### Target band gap in films with (100) faces

We calculate the band gap of 12 films with (100) faces one after the other with LDA in CP2K, until a value lies within 0.10 eV of 0.58 eV. The candidates and their mean nearest-neighbour distances, as obtained in earlier calculations, are as follows.

```
candidate       crystal structure                     film  mean nearest-neighbour distance (Å)
CoNi2Si6(100)                Immm                    5.6 Å                               2.2768
MgZnGe3O8(100)                  –  10 Å, Zn at the surface                               1.8742
Zr3Si2(100)                P4/mbm                    7.1 Å                               2.5879
SiO2(100)                  rutile                   10.6 Å                               1.7293
KLaTi2O6(100)               I-42m                    8.2 Å                               1.9799
LaNi2Ge2(100)              I4/mmm                    8.3 Å                               2.4205
GaIn2N3(100)               Cmc2_1                   10.4 Å                               1.9923
Al6Ga(100)                   C2/m                    9.4 Å                               2.7447
B3AsN2(100)                  Imm2                    8.6 Å                               1.6092
HgSO4(100)                 Pmn2_1                   16.4 Å                               1.6107
LaAlO3(100)                I4/mcm                   10.8 Å                               1.9546
Sn2SeS(100)                Pmn2_1                    6.2 Å                               2.5213
```

Earlier results for films with (100) faces show that those with a larger mean nearest-neighbour distance mostly have a smaller band gap. This guides the choice of candidates.

Candidate 1, Zr3Si2(100), yields 0.00 eV.

That is too low, so a crystal with a smaller mean nearest-neighbour distance comes next: LaNi2Ge2(100), with a mean nearest-neighbour distance of 2.4205 Å. It gives 0.00 eV.

The result falls short of the target. Moving to a smaller mean nearest-neighbour distance, we take GaIn2N3(100) (1.9923 Å), which gives 0.57 eV.

This crystal meets the target of 0.58 eV, and the search stops here.